**Searching crystals of space group Cm for a chosen band gap**

In this example we search among 10 crystals of space group Cm. The goal is a band gap of 3.425 eV, within 0.100 eV. We run r2SCAN calculations in VASP 6.6.1, one candidate after another. Keep in mind how the structures were prepared. They were relaxed earlier with PBE.

The table below lists the mean atomic mass of every candidate. These values are already known.

| candidate | mean atomic mass (u) |
|---|---|
| Al4Ga2InAs6P | 60 |
| Al5GaAs6 | 55 |
| ZrHfGe2O8 | 45 |
| TaNbN2 | 75 |
| HfSi2SnO8 | 40 |
| ZrTaNbN3 | 68 |
| SrZr2PbO6 | 57 |
| Ba3SrPb4 | 166 |
| AlGa3As3N | 59 |
| NbVW2 | 128 |

For crystals of space group Cm, a higher mean atomic mass mostly goes with a smaller band gap. Earlier results show this. It helps us pick the next candidate. Let us begin with AlGa3As3N. Its band gap is 0.000 eV. The result is below what we want. We turn to HfSi2SnO8, which has a lower mean atomic mass of 40 u. Its calculation gives 3.367 eV. So this crystal matches the target of 3.425 eV. We can stop the search now.